Screening crystals that contain cadmium for a given effective hole mass

The aim is to find, among 10 crystals that contain cadmium, one with an effective hole mass of 3.77 mₑ (tolerance 0.10 mₑ). Each candidate is calculated in turn with PBEsol in VASP. All crystal structures had been relaxed with PBE before these calculations.

Earlier calculations give the band gap of each candidate:

```json
[
  {"candidate": "Li2CdSiTe4", "structure": "I-4", "band gap (eV)": 1.621},
  {"candidate": "MgZn2CdO4", "structure": "P-42m", "band gap (eV)": 0.720},
  {"candidate": "Mg2Zn2Cd2Se5S", "structure": "P3m1", "band gap (eV)": 0.911},
  {"candidate": "MgZnCdTe3", "structure": "P3m1", "band gap (eV)": 0.885},
  {"candidate": "InCd2SbS4Br2", "structure": "Cm", "band gap (eV)": 1.239},
  {"candidate": "Cd2SO4", "structure": "P2/c", "band gap (eV)": 1.641},
  {"candidate": "Y2ZrCdO6", "structure": "P2_1/c", "band gap (eV)": 1.913},
  {"candidate": "AlInCdO4", "structure": "R3m", "band gap (eV)": 0.883},
  {"candidate": "Sr3CdF8", "structure": "Pm-3m", "band gap (eV)": 4.610},
  {"candidate": "NbVZnCdO7", "structure": "P1", "band gap (eV)": 2.807}
]
```

Following earlier results for crystals that contain cadmium, in which a larger band gap mostly came with a larger effective hole mass, the choice is made accordingly.

Starting with MgZnCdTe3, the effective hole mass comes out as 0.21 mₑ.

Too low. Next is Sr3CdF8, with the larger band gap of 4.610 eV, giving 3.80 mₑ.

The result is within tolerance, so this is the crystal sought, and the search ends after two runs.